I looked for the share of Sn replaced by Si that brings the formation energy of Li2SnF6 (P321) to -3.421 eV/atom, within 0.020 eV/atom, using r2SCAN+D3(BJ) in the unnamed code and trying one setting after another. Runs are possible only at 0, 33.3, 66.7 and 100 %, so that is the set of settings to choose from.

I started at 33.3 % and got -3.120 eV/atom. Since the result was too high and one point alone gives no direction, I added a run at 66.7 %, which came out at -3.264 eV/atom.

Going on in the same direction, to 100 %, seemed the natural next step, since the last one had not gone far enough. The result there was -3.408 eV/atom. Since this lies within the tolerance, the search was complete after three runs.